We search 9 crystals of space group C2/m for a minimum direct gap of 1.74 eV within 0.04 eV, calculating each candidate separately with LAK in VASP. All structures use geometries that PBE+D3(BJ) relaxed beforehand.

The table below lists the mean atomic mass of each candidate, which is already known.

| candidate | mean atomic mass (u) |
|---|---|
| Sb2Se3 | 96.1 |
| Y4TeSeO4 | 62.6 |
| In2SeS | 85.2 |
| HfSnS4 | 70.9 |
| Sb2S3 | 67.9 |
| SbSeS | 77.6 |
| TiSn4S10 | 56.2 |
| WMoS4 | 68.0 |
| ZrSnN2Cl2 | 51.5 |

The search draws on a trend from earlier results: crystals of space group C2/m with a higher mean atomic mass mostly have a smaller minimum direct gap.

In2SeS comes first and gives a minimum direct gap of 1.38 eV. To raise the value, the next candidate is SbSeS, with a lower mean atomic mass of 77.6 u. It gives 1.35 eV. The result for SbSeS moves away from the target, against the rule of thumb, so the mean atomic mass is not all that counts. To raise the value, the next candidate is WMoS4, with a lower mean atomic mass of 68.0 u. It gives 1.76 eV. The result falls within the tolerance of the target, so this crystal is the one sought, found after three runs.